The share of As replaced by P is sought at which Al2Ga2InAs5 (Cm) has a volume per atom of 22.40 Å³ (tolerance 0.10 Å³). Runs are done with PBE in VASP. No settings other than 0, 20, 60, 80 and 100 % can be run.

The initial calculation is made at 20 % and returns 24.08 Å³. Since the value is too high and one run does not show the trend, the next run is at 60 %. Result: 22.95 Å³. By a linear estimate the target lies at about 79 %. The nearest setting, 80 %, is run next and gives 22.41 Å³. The search ends here, since the result is close enough to the target. Total: three runs.